Here we search among 9 crystals that contain molybdenum for a density of 6.227 g/cm³. A result within 0.200 g/cm³ counts as a match. We calculate the candidates one after another with r2SCAN+D3(BJ)-ATM in the unnamed code.

To guide the search, we can use the mean atomic mass, which is known for all candidates. Here it is:

| candidate | structure | mean atomic mass (u) |
|---|---|---|
| MoPBr | P6_3mc | 68.9 |
| ReMo3Se3S5 | P3m1 | 72.6 |
| NbMoSe4 | Cm | 84.1 |
| TaMoTeS3 | P3m1 | 83.4 |
| ReMo3S8 | P-6m2 | 60.9 |
| TaWMo2As4 | Pmm2 | 107.0 |
| Mo3SnS8 | Imm2 | 55.3 |
| W2MoSi3Ge3 | C2 | 85.1 |
| WMo3S8 | Cm | 60.7 |

When we choose among the candidates, a pattern from earlier results helps. In crystals that contain molybdenum, those with a higher mean atomic mass mostly also have a higher density.

We begin the search with ReMo3S8. The result is 5.588 g/cm³.

Too low. So the next pick has a higher mean atomic mass. MoPBr, with 68.9 u, gives 5.948 g/cm³.

From a straight line through the two most recent results, we aim for a mean atomic mass of about 75.1 u. The nearest candidate left is ReMo3Se3S5, at 72.6 u, and the calculation gives 6.300 g/cm³.

We can stop here: this crystal meets the target of 6.227 g/cm³.